A transverse speed of sound of 3.8 km/s, within 0.1 km/s, is the target. The 9 candidates are crystals of three elements, and each is calculated individually with PET-MAD-S 1.6 in UPET.

Earlier calculations give the volume per atom of every candidate. These values are collected in the table below.

```
candidate         volume per atom (Å³)
VMoSi2 (Pmmm)                     13.4
Al3CuPt (P3m1)                    15.4
CuAuSn (R-3m)                     19.1
OsBiP (Pmn2_1)                    19.3
HfWS4 (Pc)                        18.9
Ta6C2N (P312)                     13.6
Sn2TeSe (P4/mmm)                  30.1
TiMoN2 (Pnnm)                      9.9
ZrNb3Si4 (Pm)                     15.8
```

Within crystals of three elements, earlier results show a trend. Those whose volume per atom is larger mostly have a transverse speed of sound that is lower. This trend guides which candidate is taken next.

1. The search starts with HfWS4, which gives 2.5 km/s.
2. A result that is too low calls for a smaller volume per atom. The candidate VMoSi2 has 13.4 Å³. It yields 3.5 km/s.
3. Being below the target, this calls for a candidate with a smaller volume per atom. TiMoN2, at 9.9 Å³, gives 4.7 km/s.

The search closes here without a result. The rule that guided it, applied to the values obtained, calls for a volume per atom from 9.9 Å³ to 13.4 Å³. No untried candidate lies in that range. Of the crystals computed, VMoSi2 came closest, with 3.5 km/s.